The pressure at which the lattice parameter b of Ti3TaSi4 (Pmmm) comes to 4.32 Å, within 0.01 Å, is sought. Calculations were performed with r2SCAN in VASP 6.6.1. No settings other than 0, 1.5, 3 and 4.5 GPa were considered in the calculations.

A first run is made at 0 GPa. It gives 4.38 Å.

The next run used 1.5 GPa, which gave 4.35 Å. This setting was chosen on the side indicated by physics, since pressure usually shortens the lattice parameters and the preceding value was too high.

The target is estimated at about 3.0 GPa by a straight line through the two latest runs. The nearest setting that can be used is 3 GPa, and it gives 4.32 Å.

This value lies within the tolerance, so the search was concluded after three runs.